Searching crystals that contain gallium for a crystal of given band gap

Among 11 crystals that contain gallium, find one with a band gap of 0.629 eV (tolerance 0.060 eV). Calculations: PBEsol in GPAW 26.7.0, one candidate per run. The structures were relaxed with r2SCAN beforehand.

Candidates and their known mean atomic mass:

```
candidate	mean atomic mass (u)
Ga2In3Tl3C6 (Pm)	83.51
AlGa3P4 (P-43m)	45.01
GaIn5As6 (Cm)	91.11
NbGaCl6 (R-3)	46.92
Ga4Sb3As (Cm)	89.89
GaSb (wurtzite)	95.74
AlGa2In2P5 (C222)	55.09
AlGa2In2P5 (Imm2)	55.09
Ga2TeS2 (I4_1md)	66.23
Ga6As5P (Cm)	68.66
TiVGa5 (Pmc2_1)	63.92
```

Among crystals that contain gallium, those with a higher mean atomic mass have mostly had a smaller band gap in earlier results. That guides which candidate to try.

The first candidate is Ga2TeS2, with a band gap of 2.060 eV. Too high. A higher mean atomic mass should help, so GaSb (95.74 u) comes next and yields 0.000 eV. Joining the last two results by a straight line, the target falls at a mean atomic mass of about 86.73 u. Next is Ga4Sb3As, at 89.89 u: 0.000 eV. Fell short. Next, Ga6As5P, whose mean atomic mass is lower at 68.66 u, gives 0.667 eV. That is the one, so no further candidates need to be checked.